# Screening of crystals that contain yttrium for a target band gap

Which of 15 crystals that contain yttrium has a band gap of 4.50 eV, within 0.20 eV? The band gap is calculated with r2SCAN in GPAW 26.7.0, one candidate at a time. The crystal structures were relaxed beforehand with PBEsol.

The mean atomic mass of each candidate is already known and is listed below.

```
candidate           mean atomic mass (u)
YCu2Ge2 (I4/mmm)                    72.3
YSi2 (P6/mmm)                       48.4
Y2H2C (P-3m1)                       38.4
YTlTe2 (R-3m)                      137.1
Y2GaInO6 (R3)                       45.8
YScTaNbO8 (P2)                      44.6
CaYScTe2Se2 (P2/m)                  83.9
NaYNi4Si2 (P-6m2)                   50.4
YAlO3 (P6_3/mmc)                    32.8
LaYSn6 (Fm-3m)                     117.5
YBiH2O4 (Pm)                        45.5
YNi2Ge2 (I4/mmm)                    70.3
KYS2 (R-3m)                         48.0
YIn2N3 (Immm)                       60.1
YHg (CsCl type)                    144.7
```

For crystals that contain yttrium, a smaller band gap has mostly been found together with a higher mean atomic mass in earlier results, and candidates are chosen on this basis.

The search is begun with YHg, for which 0.00 eV is obtained. Too low a value calls for a lower mean atomic mass, and NaYNi4Si2, with 50.4 u, is calculated next, yielding 0.00 eV. As the value lies below the target, YAlO3 is selected, having a lower mean atomic mass of 32.8 u. It gives 4.43 eV. This crystal is accordingly taken as the one that was looked for, and no further crystals are examined.